## Tuning the volume per atom of WMoAs2P2 (Cm) by biaxial strain in the (100) plane

Calculations with PBEsol in VASP 6.6.1 determine the biaxial strain in the (100) plane at which the volume per atom of WMoAs2P2 (Cm) comes to 15.82 Å³, within 0.03 Å³. Runs are available only at -1, 0, +1 and +2 %.

The first run, at 0 %, gives 15.60 Å³. It is known that stretching a crystal usually gives it more volume. The value so far being too low, +2 % was chosen next and gave 16.06 Å³. A linear estimate points to roughly +1.0 %, so the next run is at the nearest setting, +1 %. It gives 15.83 Å³. This is within the tolerance. The search ends after three runs.